**Finding a match for a specified Debye temperature among crystals that contain oxygen**

The goal was to identify which of 12 crystals that contain oxygen has a Debye temperature of 486.1 K to within 20.0 K. For this purpose, the Debye temperature was calculated with SevenNet-l3i5 in SevenNet 0.13.0, one candidate after another. As a guide to the search, the table below lists the mean atomic mass of each candidate, which is already known.

```
candidate,structure,mean atomic mass (u)
La3TiO6,P-62m,56.1
Cu3AuO2,R-3m,69.9
Mg4ZnO5,Immm,24.3
Ba3TiNb2O9,P-3m1,52.6
Ca2NbAlO6,Fm-3m,29.6
ZrHfGe2O8,I-4m2,45.2
La4B2N3O2,Cm,59.2
ZrHfTiGeO8,I-4,43.2
SiSnPb2O8,P2,57.4
LuTaO4,Cmc2_1,70.0
ZrGeO4,Pc,38.0
LuAl3O6,R3,35.2
```

Earlier results for crystals that contain oxygen show that those with a higher mean atomic mass mostly have a lower Debye temperature, and this trend guided the choice among the candidates.

1. The initial calculation, for SiSnPb2O8, gives 380.4 K.
2. As the value lies below the target, the search continued with ZrHfGe2O8, which has a lower mean atomic mass of 45.2 u and gives 531.3 K.
3. Going by a linear estimate through the last two results, the target lies at a mean atomic mass near 48.9 u. Among the remaining crystals, Ba3TiNb2O9 is closest with 52.6 u, and it gives 489.9 K.

Its value matches the target of 486.1 K within the tolerance, so this is the crystal that was sought.